Selection by maximum zone-centre phonon frequency without LO shift among crystals that contain gallium

Calculations with MACE-MPA-0 in MACE 0.3.16 are used to identify, among 8 crystals that contain gallium, a crystal with a maximum zone-centre phonon frequency without LO shift of 268.0 cm⁻¹, within 20.0 cm⁻¹. Candidates are taken one at a time. The table below lists each candidate together with its mean atomic mass, which is already known.

| candidate | mean atomic mass (u) |
|---|---|
| GaPt7 (Fm-3m) | 179.41 |
| Al2Ga3InN6 (P-4m2) | 38.50 |
| La2MnGa6 (Fm-3m) | 83.46 |
| AlGaIn2O6 (P-6m2) | 42.23 |
| Ti2GaAgO6 (P4/mmm) | 36.93 |
| Ga4CdCuO8 (F-43m) | 41.63 |
| La2GaRuO6 (P4/mmm) | 54.46 |
| AlGa3Sb2As2 (R3m) | 78.69 |

Among crystals that contain gallium, earlier calculations indicate that those with a higher mean atomic mass generally have a lower maximum zone-centre phonon frequency without LO shift, and the selection was made on this basis.

Al2Ga3InN6 is calculated first and gives 758.6 cm⁻¹. The value exceeds the target. The next candidate therefore has a higher mean atomic mass: La2MnGa6, at 83.46 u, which gives 196.2 cm⁻¹. By a straight line through the last two points, the target corresponds to a mean atomic mass of about 77.72 u. AlGa3Sb2As2, with 78.69 u, is the closest of the remaining crystals and gives 334.6 cm⁻¹. Within the set of candidates, the search produced no match. According to the results and the rule governing the search, a mean atomic mass between 78.69 u and 83.46 u would be required. No untried candidate has a value in this interval. The result closest to it was 334.6 cm⁻¹, for AlGa3Sb2As2.